## Finding the pressure that gives Si5Ge6Pb (P3m1) a chosen density

The aim is to find the pressure at which the density of Si5Ge6Pb (P3m1) reaches 4.658 g/cm³, within 0.005 g/cm³. Calculations with MACE-MPA-0 in MACE answer this. Each calculation must use one of the settings 0, 0.5, 1 and 1.5 GPa. Settings outside this list are not available.

Starting at 0.5 GPa, the calculation returns 4.691 g/cm³.

The last result was too high. The correction follows from the fact that pressure raises the density. The next run was made at 0 GPa. This gave 4.659 g/cm³. The result meets the target of 4.658 g/cm³ within the tolerance. No further run is needed, and the search ends after two runs.